The target was an ionisation energy of 6.025 eV, with a tolerance of 0.060 eV, and the candidates were 10 films with (11-20) faces. Each run used r2SCAN in the unnamed plane-wave code and covered a single candidate.

Each candidate's band gap had been calculated earlier. The values were as follows.

```
candidate          crystal structure   film  band gap (eV)
Zn2Cd2SeS3(11-20)                R3m  4.0 Å            2.7
GaInP2(11-20)                   P3m1  6.0 Å            1.3
InCuO2(11-20)                   R-3m  6.7 Å            0.5
Al2Ga3SbP4(11-20)                R3m  3.9 Å            2.1
CdHgTeS(11-20)                   R3m  4.5 Å            1.9
Y2Sc2Si3(11-20)                P-6m2  4.7 Å            0.2
ScInCdO4(11-20)                  R3m  3.5 Å            2.4
RbSbF6(11-20)                    R-3  7.7 Å            6.4
MgTe(11-20)                NiAs type  8.4 Å            2.3
MgCdSe2(11-20)                   R3m  6.5 Å            2.5
```

For films with (11-20) faces, earlier results indicated that a larger band gap mostly went with a higher ionisation energy. We used this to choose among the candidates.

1. A first run was made for GaInP2(11-20), giving 5.738 eV.
2. The last value fell short of the target, so CdHgTeS(11-20), with its larger band gap of 1.9 eV, was calculated next, giving 5.677 eV.
3. The calculation for CdHgTeS(11-20) moved the result away from the target. The rule of thumb had not held here, so band gap could not be the whole story, and we went on. Since the value was below the target, the search moved to a larger band gap with MgTe(11-20), at 2.3 eV, which gave 6.047 eV.

The value was close enough to 6.025 eV, and the search stopped with this crystal.